Searching among crystals of three elements for a target minimum optical phonon frequency

We want a crystal with a minimum optical phonon frequency of 41.3 cm⁻¹, within 4.0 cm⁻¹, from a list of 15 crystals of three elements. Method: PBE, program: VASP, one candidate per run.

For a start, here is the bulk modulus of each candidate from earlier calculations.

| candidate | structure | bulk modulus (GPa) |
|---|---|---|
| ZnGeN2 | R3m | 144.6 |
| YAlO3 | P3m1 | 75.0 |
| Mg3Te2S | I-4m2 | 39.7 |
| HfNbC2 | P-6m2 | 263.0 |
| Ga4BiSb3 | P-4m2 | 42.5 |
| DyPtBi | half-Heusler | 75.5 |
| CaCdF4 | Pmmn | 86.2 |
| CoPtSe2 | R-3m | 99.8 |
| Hf2CdAg | P4mm | 96.0 |
| MgBe3O4 | Cm | 170.5 |
| Zr5CN4 | I4/mmm | 244.4 |
| LiAg2Sn | Heusler | 60.5 |
| CsKI2 | P-3m1 | 9.2 |
| KMnS2 | C2/c | 22.9 |
| Sc4AlN5 | R-3m | 205.8 |

The choice is guided by earlier results for crystals of three elements, where a higher bulk modulus mostly came with a higher minimum optical phonon frequency.

Run 1 is Sc4AlN5, and the minimum optical phonon frequency comes out as 121.2 cm⁻¹.

Since the value exceeds the target, the next candidate is YAlO3, whose bulk modulus is lower at 75.0 GPa. Its result is 127.7 cm⁻¹.

Not what the rule of thumb predicted: YAlO3 is further off. Bulk modulus isn't everything here. On to the next. Since the value exceeds the target, the next candidate is KMnS2, whose bulk modulus is lower at 22.9 GPa. Its result is 52.4 cm⁻¹.

The linear estimate points to a bulk modulus of about 15.2 GPa. Closest among the rest is CsKI2, with 9.2 GPa. Result: 42.6 cm⁻¹.

That settles it: this is the crystal we were looking for.